**Finding the share of In replaced by Ga that gives InAs (zinc blende) a target linear thermal expansion coefficient at 300 K**

The task is to find the share of In replaced by Ga at which InAs (zinc blende) has a linear thermal expansion coefficient at 300 K of 5.62 ×10⁻⁶/K, to within 0.05 ×10⁻⁶/K. The calculations use PBEsol in VASP. Only 0, 25, 50, 75 and 100 % can be chosen as settings for a run.

We begin with 75 %, which gives 6.04 ×10⁻⁶/K.

The value is above the target, but one run does not show the direction. So we try 25 %, which gives 5.60 ×10⁻⁶/K.

With this, we are within the tolerance of the target, and no further runs are needed.

If we interpolate between the runs, the value of exactly 5.62 ×10⁻⁶/K falls at about 27.3 %.